We sought, among 13 crystals of space group Imm2, one with a minimum optical phonon frequency of 54 cm⁻¹, within 4 cm⁻¹. The minimum optical phonon frequency was calculated for one candidate at a time, using LDA in VASP.

The volume per atom of each candidate, known from earlier calculations, is listed in the following table.

| candidate | volume per atom (Å³) |
|---|---|
| ZnHg2Te3 | 31.256 |
| AlIn2SbAs2 | 27.744 |
| Al4GaAs5 | 22.417 |
| MgZn2S3 | 19.712 |
| Zn3Hg2Te4Se | 28.474 |
| MgZn2Te3 | 28.846 |
| Al2Ga2InAs5 | 23.260 |
| Si4GeSn5 | 26.541 |
| MgZn2O3 | 11.442 |
| MgZn2Se3 | 22.924 |
| YScInN3 | 12.427 |
| Al3Sb2As | 26.534 |
| ZnCdHgTe3 | 31.181 |

Among crystals of space group Imm2, a larger volume per atom has mostly gone with a lower minimum optical phonon frequency in earlier results. The search was guided by this relation.

For MgZn2Te3, the first candidate, the calculated minimum optical phonon frequency is 49 cm⁻¹.

The result falls short of the target. Moving to a smaller volume per atom, we calculated AlIn2SbAs2 (27.744 Å³) and obtained 46 cm⁻¹.

The result for AlIn2SbAs2 moved away from the target, contrary to the rule of thumb, so the volume per atom is evidently not the only factor. The search continues. Next, Al3Sb2As was chosen for its smaller volume per atom of 26.534 Å³, since the previous value was too low. It yields 63 cm⁻¹.

From the last two results, a straight line meets the target at a volume per atom of roughly 27.175 Å³. Among those left, Si4GeSn5 is nearest with 26.541 Å³, and its result is 53 cm⁻¹.

No other candidates were needed, because this crystal meets the target of 54 cm⁻¹ within the tolerance.